### SiGe3 (Cm): setting the lattice parameter a by share of Si replaced by Sn

The question is which share of Si replaced by Sn brings the lattice parameter a of SiGe3 (Cm) to 15.4870 Å, within 0.0400 Å. Calculations with PET-OMAD-S in UPET 0.3.1 answer it. Runs are possible only at 0, 33.3, 66.7 and 100 %.

Starting at 33.3 % yields 14.9550 Å. Too low. A probe at 100 % is needed to find the direction. It yields 15.4680 Å. This is close enough to 15.4870 Å. The search is complete.